At which biaxial strain in the (001) plane does the volume per atom of Mg2ZnCdO4 (Pm) reach 13.272 Å³, within 0.030 Å³? We answer this with SevenNet-l3i5 calculations in SevenNet 0.13.0. Keep in mind that runs can be done at -2, -1, 0, +1 and +2 % and nowhere in between.

The search begins at 0 %, which gives 13.394 Å³. Because stretching a crystal usually gives it more volume, a value that is too high points to -1 %. That run gives 13.265 Å³. That is close enough to the target of 13.272 Å³, and we are done after two runs. An interpolation between the runs puts exactly 13.272 Å³ at about -0.95 %.